### Looking through crystals of space group P3m1 that contain phosphorus for the right minimum direct gap

The task is to find which of 11 crystals of space group P3m1 that contain phosphorus has a minimum direct gap of 0.56 eV, within 0.08 eV. We shall calculate the minimum direct gap with HSE06 in PySCF, taking one candidate after another. A separate method, PBEsol, was used to relax the crystal structures before these calculations were run.

For every candidate we already know the mean atomic mass, as shown in the following table.

| candidate | mean atomic mass (u) |
|---|---|
| AlIn2As2P | 73 |
| Al2SbP | 52 |
| GaAlP2 | 40 |
| B4Sb2AsP | 49 |
| Al3As2P | 44 |
| Al4Sb2AsP | 57 |
| AlIn3AsP3 | 67 |
| Al4AsP3 | 34 |
| AlInSbP | 74 |
| Al3SbP2 | 44 |
| ScGaP2 | 44 |

For crystals of space group P3m1 that contain phosphorus, earlier results suggest that the minimum direct gap is mostly smaller where the mean atomic mass is higher. This is our guide in choosing the next candidate. Our first calculation is for B4Sb2AsP, and it gives 1.41 eV. The result is above the target, so the next candidate should have a higher mean atomic mass. We choose AlIn3AsP3, with 67 u, and get 1.28 eV. We are above the target, so we go to AlInSbP, whose mean atomic mass is higher at 74 u. This gives 0.59 eV. That is close enough to the target of 0.56 eV, so the search ends with this crystal.